Which of 8 crystals of space group R-3 has a density of states near the Fermi level of 0.282 states/eV per atom, to within 0.020 states/eV per atom? We calculate the density of states near the Fermi level with PBE in CP2K 2026.2, one candidate at a time.

From earlier calculations, the candidates have these values of volume per atom:

| candidate | volume per atom (Å³) |
|---|---|
| Sb | 32.130 |
| La2PtSnO6 | 14.387 |
| Ge | 21.804 |
| Y2PtSnO6 | 14.376 |
| TiFeO3 | 10.508 |
| LiPtF6 | 13.327 |
| ZnBiF6 | 17.128 |
| Li2TaNbSe6 | 22.153 |

For crystals of space group R-3, previous results suggest that the density of states near the Fermi level is mostly lower where the volume per atom is larger. The choice is guided by this. The first candidate is Y2PtSnO6, with a density of states near the Fermi level of 0.550 states/eV per atom. The result lies above the target. We therefore move to Li2TaNbSe6, with a larger volume per atom of 22.153 Å³, and obtain 0.120 states/eV per atom. From a straight line through the last two results, the target should lie at a volume per atom of about 19.223 Å³. Among the remaining crystals, ZnBiF6 is closest with 17.128 Å³. Its result is 0.270 states/eV per atom. This is the crystal we were looking for, and the search ends here.